We search for the pressure that brings the density of Al (diamond) to 1.81 g/cm³ within 0.02 g/cm³, using PBE in the unnamed plane-wave code. The setup permits calculations at -2, -1, 0, 0.3, 0.7, 1.5, 5 and 7.5 GPa and at no other settings.

We start at 1.5 GPa and obtain 1.68 g/cm³. The current result is too low, and pressure raises the density. The search therefore tries 5 GPa next and obtains 1.80 g/cm³. This is close enough to 1.81 g/cm³ to meet the tolerance, so no further runs follow.